Among 12 crystals that contain aluminium, we want one whose band gap is 1.94 eV, within 0.10 eV. The band gap comes from r2SCAN+rVV10 calculations in the unnamed code, one crystal at a time. For each candidate, the volume per atom is known from earlier work. Here are the values.

```
candidate  structure  volume per atom (Å³)
ZnAlInO4        Imma                10.973
AlS         P6_3/mmc                21.833
Al2PtIr      Heusler                13.855
Al2O3           C2/m                 9.327
AlGaIn4N6         Cm                13.754
AlPd       CsCl type                14.089
Al3Cu2Ag      P4/mmm                14.080
Al2GaAs2P         Cm                21.849
YAlBN3          P3m1                11.183
Y3AlN4          R-3m                12.969
Zn2AlInO5   P6_3/mmc                11.263
AlCuPd2       P4/mmm                13.438
```

For crystals that contain aluminium, earlier results show that a larger volume per atom mostly goes with a smaller band gap. We use this to pick the next candidate.

For Al2O3, the first candidate, the band gap is 5.55 eV. The result is too high. Next comes a crystal with a larger volume per atom. We take AlS (21.833 Å³) and get 1.85 eV. So this crystal is the one we wanted. We stop.